## HfWN2 (P-6m2): setting the mean nearest-neighbour distance through the choice of biaxial strain in the (0001) plane

Which biaxial strain in the (0001) plane brings the mean nearest-neighbour distance of HfWN2 (P-6m2) to 2.2084 Å, within 0.0020 Å? Calculations with r2SCAN in VASP 6.6.1 can answer this. It should be said that the calculations are restricted to 0, +1.5, +3 and +4.5 %.

At 0 %, the calculation gives 2.1860 Å.

At this point the result is too low. It is known that stretching a crystal usually moves its atoms apart, so the search moves to +3 %. This gives 2.2097 Å.

With the result inside the tolerance, the search stops at this point.

An interpolation between the runs places 2.2084 Å itself near +2.84 %.